### Transverse speed of sound among crystals of space group P-62m that contain silicon

The aim is to identify, among 10 crystals of space group P-62m that contain silicon, a crystal with a transverse speed of sound within 0.1 km/s of 4.0 km/s. The transverse speed of sound is obtained with PET-OMat-S in UPET 0.3.1 for a single candidate at a time.

The following table gives the mean atomic mass of every candidate, which is available beforehand:

```
candidate    mean atomic mass (u)
VPtSi                       91.37
VRuSi                       60.03
TaMnSi                      87.99
Ti3Ir3Si2Ge                 94.34
Ti3Nb3SiGe2                 66.18
RuWSi                      104.33
NiIrSi                      93.00
NbCoSi                      59.97
Ti3Ta3SiGe2                 95.53
VCoSi                       45.99
```

For crystals of space group P-62m that contain silicon, previous results indicate that the transverse speed of sound is mostly lower where the mean atomic mass is higher. The choice of the next candidate is based on this trend.

The search begins with NiIrSi. Its transverse speed of sound is calculated to be 2.5 km/s. The value lies below the target. The search therefore turns to VCoSi, whose mean atomic mass of 45.99 u is lower, and obtains 4.0 km/s. This crystal is the one sought, and the search concludes after two runs.